The task is to find the biaxial strain in the (010) plane at which TaNb3O8 (Pmmm) has a density of 6.57 g/cm³, within 0.02 g/cm³, using PBE in VASP. Calculations are available only at the following settings: -1, 0, +1 and +2 %.

At 0 %, the first run yields 6.79 g/cm³. It is known that stretching a crystal usually lowers its density. As the value is too high, the search moves to +1 % and obtains 6.68 g/cm³. By a linear estimate, the target lies at about +2.0 %. The next run uses the nearest available setting, +2 %, and gives 6.58 g/cm³. The result meets the target of 6.57 g/cm³ within the tolerance, so no further run is needed. The search took three runs.